Finding the biaxial strain in the (0001) plane that gives AlGa5As6 (R3) a wanted minimum direct gap

This entry determines, by r2SCAN calculations in the unnamed plane-wave code, the biaxial strain in the (0001) plane at which AlGa5As6 (R3) attains a minimum direct gap of 0.76 eV within 0.03 eV. Calculations can be done at 0, +1.2, +2.4 and +3.6 % and at no other settings.

I start at 0 % and obtain 1.09 eV.

I began at an extreme setting, and the value came out too high. That leaves the settings on a single side, and of these I take +2.4 % next. The result is 0.75 eV.

The result falls inside the tolerance, and I stop the search at this point.

The runs, interpolated, place the exact value 0.76 eV near +2.33 %.